## Choosing from sheets that contain selenium on the basis of electron affinity

Among 12 sheets that contain selenium, one is sought whose electron affinity lies within 0.1 eV of 4.8 eV. The electron affinity is obtained candidate by candidate from PBEsol calculations in GPAW with local orbitals.

Earlier calculations give the band gap of every candidate, as set out in the following table.

\begin{tabular}{lr}
\hline
candidate & band gap (eV) \\
\hline
Zr2Hf2Se3S5 & 0.452 \\
In2Se3 & 1.301 \\
Bi2Se3 & 1.144 \\
BiSbTeSe2 & 0.851 \\
SnBiSbSe4 & 0.526 \\
Sn2SeS & 0.964 \\
Ge2SeS & 1.040 \\
ScSb2Se4Br & 1.010 \\
Sb2Se3 & 0.769 \\
HfSn3Se2S6 & 0.436 \\
Bi5SbSe9 & 0.694 \\
As2Se3 & 0.760 \\
\hline
\end{tabular}

The choice is guided by earlier results for sheets that contain selenium, in which a larger band gap is mostly accompanied by a smaller electron affinity.

The first calculation, for Sb2Se3, yields 4.2 eV. The result falls short of the target. The next candidate is therefore SnBiSbSe4, whose band gap is smaller at 0.526 eV, and it yields 4.8 eV. That result is within the tolerance, and this crystal is therefore the one sought.